The search covers 11 crystals that contain zinc, looking for a mean nearest-neighbour distance of 1.912 Å within 0.020 Å, and each candidate is calculated individually with MACE-MPA-0 in MACE 0.3.16. The table below gives the mean atomic mass of each candidate, which is already available.

```
candidate    structure  mean atomic mass (u)
CaZnCdS3          P3m1                 52.34
Mn2ZnCdS4           Pm                 51.99
Zn3HgSe2S2        P3m1                 77.35
MgZnSn2O4       P4/mmm                 48.89
ZnPb2Se2S           Cm                111.63
MgZn3Hg2Se6         P1                 91.29
MgZnHg2O4         Pmmm                 69.36
ZnPbS2            R-3m                 84.17
MgZnW2O8            P2                 48.78
ZnGaAuO4           R3m                 56.58
ZnCd3S4          P-43m                 66.36
```

Among crystals that contain zinc, earlier results indicate that a higher mean atomic mass usually goes with a larger mean nearest-neighbour distance. That trend is used to guide the search. For the first candidate, ZnPbS2, the calculated mean nearest-neighbour distance is 2.697 Å. The result is too high, so a crystal whose mean atomic mass is lower comes next. That is MgZnW2O8 (48.78 u), which gives 1.917 Å. This is the one we were after, which ends the search after two runs.